## A search among crystals that contain indium for a given formation energy

We want to find, among 13 crystals that contain indium, one whose formation energy is -1.820 eV/atom to within 0.070 eV/atom. Each candidate is calculated in turn with optB88-vdW in SIESTA. Below, each candidate is shown with its mean atomic mass, known beforehand.

\begin{tabular}{lr}
\hline
candidate & mean atomic mass (u) \\
\hline
InAg2 (P6\_3/mmc) & 110.19 \\
Ga3InSe2S2 (P3m1) & 68.26 \\
Ga2In2As3P (R3m) & 78.10 \\
GaIn3P4 (Pm-3m) & 67.26 \\
YInSi2O7 (C2) & 33.81 \\
AlGaIn4N6 (P3m1) & 53.34 \\
AlIn4As5 (R3m) & 86.09 \\
Sc3InN4 (Cmmm) & 38.21 \\
Y2InN3 (P-3m1) & 55.78 \\
InAgNCl (R3m) & 68.04 \\
InAlN2 (P3m1) & 42.45 \\
AlIn5As4P2 (Pmm2) & 80.23 \\
InCu3O2 (Pmma) & 56.24 \\
\hline
\end{tabular}

Among crystals that contain indium, a higher mean atomic mass has mostly gone together with a higher formation energy in earlier results. We use this to choose the next candidate. The search begins with InAg2, at 0.025 eV/atom. The target lies below this value. The next crystal should have a lower mean atomic mass, and GaIn3P4, at 67.26 u, is chosen. Its result is 0.015 eV/atom. That is too high, so a crystal with a lower mean atomic mass is next: YInSi2O7, whose mean atomic mass is 33.81 u. It gives -2.901 eV/atom. From a straight line through the previous two points, the target should correspond to a mean atomic mass near 46.21 u. InAlN2, with 42.45 u, is the closest candidate left and comes out at -0.881 eV/atom. Drawing a straight line through the two latest results suggests a mean atomic mass of roughly 38.43 u. The closest remaining crystal is Sc3InN4, at 38.21 u, which yields -1.820 eV/atom. Since the result agrees with the target value, -1.820 eV/atom, within the tolerance, this is the crystal we wanted.